Among 12 crystals that contain tantalum, which one reaches a formation energy of -0.890 eV/atom, within 0.100 eV/atom? We calculate the formation energy with r2SCAN in VASP, candidate by candidate.

Previous calculations already give one property for each candidate. That property is the mean nearest-neighbour distance. The table shows it.

```
candidate     structure  mean nearest-neighbour distance (Å)
TaAlPt     half-Heusler                                2.613
Sr2TaBiO6           R-3                                2.131
TiTaCoRu           P4mm                                2.645
HfTaC2             C2/m                                2.254
NaTaO3             Cmcm                                2.074
TaPb2BiO6        P4/mmm                                2.223
Ta2B             I4/mcm                                2.463
TaW4Mo3              Pm                                2.607
TaC           rock salt                                2.234
Ta4AsP3              Cm                                2.537
TiTaSi2            Pmm2                                2.658
TaAgO3             R-3c                                2.082
```

We know something from earlier results. In crystals that contain tantalum, the formation energy is mostly higher when the mean nearest-neighbour distance is larger. The search uses this.

The search begins with NaTaO3, which gives -2.928 eV/atom.

The result is too low. Ta4AsP3 has a larger mean nearest-neighbour distance, namely 2.537 Å. It comes out at -0.910 eV/atom.

The target was -0.890 eV/atom. This crystal meets it, so the search stops here.